To find the pressure at which W2Mo2Se5S3 (P3m1) has a mean nearest-neighbour distance of 2.450 Å (within 0.001 Å), I did a series of LDA runs with SIESTA. Bear in mind that the only settings available for runs are 0, 2, 4, 6 and 8 GPa.

A first calculation at 2 GPa came out at 2.456 Å.
Because pressure usually brings the atoms closer together, a value that is too high tells you which side of the range to search. I therefore went to 6 GPa and got 2.444 Å.
Going by a straight line through the two most recent runs, the target should lie near 4.0 GPa. I used the nearest available setting, 4 GPa, which gave 2.450 Å.
That falls within the tolerance, so no further runs were needed.